The question here is at which biaxial strain in the (0001) plane the minimum direct gap of NaLiS2 (P3m1) reaches 2.170 eV, within 0.005 eV. We answer it with TASK calculations in GPAW. Before these calculations, all structures were relaxed with PBEsol. The available settings are limited to 0, +0.5, +1 and +1.5 %.

We start at 0 % and get 2.099 eV. The value from the first run, made at one end of the range of settings, is too low. The remaining candidates all lie on one side of it. Taking +1 % next, we get 2.172 eV. This lies within the tolerance around the target of 2.170 eV, and the search stops after two runs.